Calculations with r2SCAN in Quantum ESPRESSO determine at which pressure the minimum direct gap of MgZnO2 (P3m1) reaches 2.427 eV within 0.009 eV. All crystal structures were relaxed beforehand with PBEsol. Calculations are available only at 0, 2.5, 5 and 10 GPa.

A first run at 0 GPa gives 2.326 eV. The value from the first run, made at an extreme setting, is below the target. The search therefore moves to the settings on one side, starting with 2.5 GPa, which gives 2.376 eV. A linear estimate from the last two runs puts the target at about 5.1 GPa. The nearest setting available is 5 GPa, which gives 2.423 eV. The result matches the target of 2.427 eV within tolerance, and no further runs are needed.